Find, among 13 crystals that contain phosphorus, one with a Young's modulus of 55.33 GPa within 10.00 GPa. Each candidate is calculated in turn with PBEsol in VASP.

Below, mean nearest-neighbour distance for each candidate, taken from earlier calculations.

| candidate | mean nearest-neighbour distance (Å) |
|---|---|
| KSrIn3P4 (P-43m) | 2.75 |
| Al2GaSb2P (Imm2) | 2.47 |
| Zr4PN3 (Pm-3m) | 2.38 |
| Ga2BP3 (P3m1) | 2.16 |
| CrP (NiAs type) | 2.30 |
| In7Sb2As4P (R3m) | 2.64 |
| In4SbAsP2 (P-42m) | 2.61 |
| YRu2P2 (I4/mmm) | 2.48 |
| Al3Ga2As2P3 (Cm) | 2.38 |
| AlTlAsP (R3m) | 2.44 |
| Ga3As2P (P3m1) | 2.40 |
| Al4PN3 (R3m) | 1.95 |
| Al3Ga2AsP4 (R3m) | 2.37 |

Guide: in earlier results for crystals that contain phosphorus, the Young's modulus is mostly lower where the mean nearest-neighbour distance is larger. First, Zr4PN3. Its Young's modulus comes out as 326.84 GPa. Since the value is too high, In7Sb2As4P follows, its mean nearest-neighbour distance being larger at 2.64 Å. It yields 60.86 GPa. This is the crystal sought, found after two runs.